Using PET-OMAD-S in UPET, I looked for the share of Re replaced by Fe at which the longitudinal speed of sound of TiRe (CsCl type) equals 5.284 km/s to within 0.060 km/s. I could only run the calculations at 0, 25, 50, 75 and 100 %, so the answer has to come from those settings.

At 0 %, the result is 4.892 km/s. Because I had started at an extreme setting and fallen short, there was only one direction left to go. I moved to 25 % and obtained 5.147 km/s. The linear estimate from the last two runs is about 38 %. The nearest setting I can use is 50 %, which gives 5.468 km/s. So the target of 5.284 km/s cannot be hit with the settings on offer. It lies between the results for the neighbours 25 % and 50 %, neither within the tolerance. The best of the two is 25 %, with 5.147 km/s. If the value changed in a straight line between them, it would reach the target at about 36 %.

Laid out in one place, and in the order in which they were made, the runs look like this.

<table>
<tr><th>share replaced (%)</th><th>longitudinal speed of sound (km/s)</th></tr>
<tr><td>0</td><td>4.892</td></tr>
<tr><td>25</td><td>5.147</td></tr>
<tr><td>50</td><td>5.468</td></tr>
</table>